At which pressure does the lattice parameter a of Nb3Sb (Pm-3n) reach 5.273 Å, within 0.004 Å? We answer this with a series of MACE-MPA-0 calculations in MACE. Because the runs could be performed only at 0, 3, 6 and 9 GPa, the search for the wanted value is restricted to these settings.

Starting at 0 GPa, the calculation returns 5.320 Å. The value so far was too high. Because pressure usually shortens the lattice parameters, the next run used 3 GPa, which gave 5.294 Å.

A linear estimate from the last two runs points to about 5.4 GPa, so we run at 6 GPa, the closest available setting, and obtain 5.270 Å. That is close enough to the target of 5.273 Å, and the search is complete after three runs.